Using VASP with PBEsol, we search for the biaxial strain in the (001) plane giving Ti3NbO8 (C2/m) an in-plane stress of 7.43 GPa, within 0.70 GPa. The available settings are -2.4, -1.2, +1.2 and +2.4 %, and runs are limited to these.

A first run at +1.2 % returns 3.60 GPa. The value so far is too low. Since more stretching needs more tensile stress, the next run uses +2.4 %, which gives 7.24 GPa. This lies within the tolerance of the target, so the search ends after two runs.